**A formation energy to order: choosing from crystals that contain indium**

I had 10 crystals that contain indium and wanted one with a formation energy of −1.21 eV/atom, give or take 0.05 eV/atom. Using PBEsol in VASP, I calculated the formation energy for one candidate after another.

Each candidate's mean atomic mass was available before the search:

```
candidate	structure	mean atomic mass (u)
Sc6AlInN8	P-42m	32.72
Al2GaInBP5	R3m	40.42
InI	NiAs type	120.86
Sc2AlInN4	Imma	35.97
ScAlInN3	Imm2	38.13
AlIn6As5N2	Cm	79.89
AlGaInSb2As	C222	88.33
LiZnInS2	I-4m2	50.25
InTlTeSe	Ima2	131.44
In3AsP2	Pmn2_1	80.22
```

To pick the next candidate, I leaned on a pattern seen in earlier results for crystals that contain indium: where the mean atomic mass is higher, the formation energy is mostly higher as well.

I started with InI, which gives −0.53 eV/atom. That is too high, so next comes a crystal with a lower mean atomic mass: AlIn6As5N2, with 79.89 u. It gives −0.08 eV/atom. That step with AlIn6As5N2 took me further from the target, which shows that the mean atomic mass is not everything. The search goes on. Since the value is too high, I chose Sc6AlInN8, with a mean atomic mass of 32.72 u, which is lower. The result is −1.45 eV/atom. By a straight line through the last two points, the target should lie at a mean atomic mass near 40.98 u. I chose Al2GaInBP5 (40.42 u) and got −0.23 eV/atom. Fitting a straight line to the last two results suggests a mean atomic mass of about 34.23 u. The nearest remaining candidate, Sc2AlInN4 with 35.97 u, gives −1.22 eV/atom. So this is the crystal the search was meant to find.